Out of 11 crystals of space group Cm, one with a Young's modulus of 217 GPa is wanted, within 9 GPa. The Young's modulus of each candidate is calculated separately, with GFN1-xTB in tblite 0.8.0. From earlier calculations, the volume per atom is already known for each candidate. The values are as follows.

| candidate | volume per atom (Å³) |
|---|---|
| TaSi4C5 | 11.80 |
| WMoSe3S | 18.58 |
| B8P3N5 | 8.10 |
| Al3GaInBP6 | 20.64 |
| Ge3Sn2 | 27.35 |
| Si8GeSn2Pb | 25.09 |
| HfTi5C3N3 | 9.81 |
| AlGa6InAs6P2 | 23.44 |
| Al7InAs3P5 | 22.03 |
| Al2Ga2InAs4P | 23.00 |
| Al2Ga5InP8 | 22.50 |

For crystals of space group Cm, earlier results indicate that the Young's modulus is mostly lower where the volume per atom is larger. The choice of candidates follows this trend.

We start with HfTi5C3N3, which gives 306 GPa. The result is above the target. We therefore move to a crystal with a larger volume per atom, namely TaSi4C5 (11.80 Å³), which gives 222 GPa. The result lies within the tolerance, which makes this the crystal the search set out to find.